**Finding the right band gap among crystals that contain fluorine**

We looked among 12 crystals that contain fluorine for one whose band gap came to 3.8 eV, within 0.4 eV, calculating one candidate after another with GLLB-SC in GPAW. The atomic positions and cells came from an earlier relaxation with r2SCAN.

Before the search, the mean atomic mass was on hand for all candidates:

```
candidate   structure  mean atomic mass (u)
CaF2         fluorite                 26.02
ScOF           P2_1/c                 26.65
NaF         rock salt                 20.99
Ca2CdSe2F2      P-4m2                 55.50
BaIF           P4/nmm                 94.41
Ba2CdSe2F2      P-4m2                 83.29
Mg3HgF8          P2/m                 35.46
BaTeF6           Fdd2                 47.36
SbF3            Fm-3m                 44.69
Ba2HI2F        P2_1/m                 91.41
CaHgF4         P4/mmm                 52.78
KCaCO3F         P-6m2                 22.60
```

For crystals that contain fluorine, earlier results suggested that a higher mean atomic mass usually meant a smaller band gap, so the search followed that lead.

The calculation for SbF3, the first candidate, gave 6.5 eV. With the result too high, the next pick was Ca2CdSe2F2, whose mean atomic mass was higher at 55.50 u. It gave 3.6 eV. This crystal met the target, and the search ended there.